For Cd3Ge3B2C2 (P-6m2), I searched for the pressure that brings the volume per atom to 14.505 Å³ ± 0.040 Å³. All runs used PBEsol in VASP. In this setup, runs are possible only at 0, 1.5, 3, 4.5 and 6 GPa.

The first run, at 0 GPa, gave 15.277 Å³. So far the result is too high. It is known that pressure lowers the volume per atom. On that basis I continued with 3 GPa, which gave 14.849 Å³. A straight line through the last two runs reaches the target at about 5.4 GPa. The nearest available setting is 6 GPa, which gave 14.485 Å³. The result lies within the tolerance of the target, so no further runs are needed.